Using r2SCAN+rVV10 in VASP, we calculate the band gap of 11 crystals of space group P2_1/m that contain selenium one by one until one comes within 0.10 eV of 0.59 eV. All geometries were relaxed with rev-vdW-DF2 beforehand. We already have the mean atomic mass for each candidate, so we list it here:

```
candidate  mean atomic mass (u)
Pb3SeO6                   79.66
TiSnTeSe3                 88.52
MoSe2                     84.63
HfTiTeSe3                 98.48
TiMoTeSe3                 84.72
Ge2SeS                    64.07
ZrTiTeSe3                 83.93
PbSeO3                    66.83
Sn2SeS                    87.11
Mo2Te3Se                 108.95
Ge3SnSe4                  81.56
```

To choose among the candidates, we lean on earlier results for crystals of space group P2_1/m that contain selenium. In those, a higher mean atomic mass mostly came with a smaller band gap. Our first calculation is for MoSe2. The result is 0.00 eV. The result is below the target, so we move to a lower mean atomic mass and try Pb3SeO6, at 79.66 u. It gives 2.43 eV. Drawing a straight line through the last two points, the target should be near a mean atomic mass of 83.42 u. We take ZrTiTeSe3 (83.93 u), the nearest one left, and get 0.00 eV. A straight line through the last two results puts the target at a mean atomic mass of about 82.89 u. Of the candidates left, Ge3SnSe4 comes nearest (81.56 u), and it gives 0.61 eV. So this crystal matches within the tolerance, and the search stops here.